## A target mean nearest-neighbour distance in crystals of the CsCl type

So we have 10 crystals of the CsCl type to pick from. Target mean nearest-neighbour distance: 2.9218 Å, tolerance 0.0300 Å. Calculations are PET-OMat-S in UPET 0.3.1, one crystal at a time.

First, the mean atomic mass. We already have it for all of them:

| candidate | mean atomic mass (u) |
|---|---|
| TiRh | 75.39 |
| AgPb | 157.53 |
| GaCo | 64.33 |
| BaCd | 124.87 |
| TiNb | 70.39 |
| BiSb | 165.37 |
| MgMn | 39.62 |
| VPt | 123.01 |
| PtGe | 133.86 |
| CdAu | 154.69 |

For crystals of the CsCl type, a higher mean atomic mass mostly goes with a larger mean nearest-neighbour distance. That is what earlier results show. So it guides our choice.

Let's begin with BiSb. We get 3.3779 Å.

Above target. Next is VPt, whose mean atomic mass is lower, at 123.01 u. We get 2.6982 Å.

Linear estimate: a mean atomic mass of about 136.95 u. Closest remaining: PtGe, at 133.86 u. Value: 2.7667 Å.

The straight line through the last two results hits the target near 158.43 u in mean atomic mass. Of the crystals left, AgPb is nearest, with 157.53 u. It comes out at 3.1692 Å.

Put a straight line through the last two results. It puts the target at a mean atomic mass of about 142.98 u. Of those left, CdAu comes closest, at 154.69 u. It gives 2.9369 Å.

So this is the crystal we were looking for.